## Which pressure gives ZnS (zinc blende) the desired density

The goal is a density of 4.103 g/cm³ for ZnS (zinc blende), within 0.010 g/cm³. We vary the pressure and calculate with Stillinger-Weber in LAMMPS 22 Jul 2025. Calculations are available only at 0, 1.5, 3 and 6 GPa.

At 3 GPa, the result is 4.224 g/cm³. The current result is too high. It is known that pressure raises the density. The search therefore moves to 1.5 GPa, which gives 4.167 g/cm³.

The last two runs suggest, by a straight line, about −0.2 GPa. The closest setting we can use is 0 GPa. It yields 4.097 g/cm³. The result lies within the tolerance. The search ends after three runs.